Among 14 crystals that contain ruthenium, we search for one with a transverse speed of sound of 4.593 km/s, within 0.070 km/s, calculating each candidate in turn with r2SCAN in the unnamed code. Each candidate's volume per atom comes from earlier calculations and appears in the table below.

| candidate | structure | volume per atom (Å³) |
|---|---|---|
| TiRuGe | P4/nmm | 16.12 |
| ThRu2Ge2 | I4/mmm | 18.23 |
| Ti3Ru2 | I4/mmm | 14.82 |
| CoRu5Sn6 | C2/m | 19.41 |
| ThRu3B2 | P6/mmm | 13.50 |
| Al4Ni3Ru | Im-3m | 12.16 |
| FeCoRuGe | P3m1 | 12.49 |
| Al4Co2CuRu | I4/mmm | 12.18 |
| Cu2AgRu | P3m1 | 13.59 |
| RuO2 | Pa-3 | 9.44 |
| Ba2AlRuO6 | Fm-3m | 12.31 |
| Al4RhRu3 | Im-3m | 13.23 |
| TaVRuW | F-43m | 15.04 |
| PaInRu2 | Heusler | 18.39 |

In earlier results for crystals that contain ruthenium, candidates whose volume per atom is larger mostly have a transverse speed of sound that is lower. This guides which one the search tries.

The first candidate is TaVRuW, and its transverse speed of sound comes out at 2.775 km/s.

That is too low, so we pick a crystal with a smaller volume per atom: RuO2, with 9.44 Å³. It gives 4.603 km/s.

The result meets the target of 4.593 km/s, so this crystal is the answer.